### Search over strain along a shortest lattice vector under uniaxial stress for a set film height of Ga6Te3Se2S (single layer)

The film height of Ga6Te3Se2S (single layer) should come to 4.909 Å (tolerance 0.005 Å). The strain along a shortest lattice vector under uniaxial stress is varied, and each setting is calculated with PBE in VASP. Calculations are limited to 0, +1.5, +3 and +6 %.

At 0 % the result is 4.955 Å.

With the first run at the end of the range and the result too high, the search can only go one way. +3 % comes next and gives 4.912 Å.

Result accepted: +3 % gives 4.912 Å, close enough to 4.909 Å, after two runs.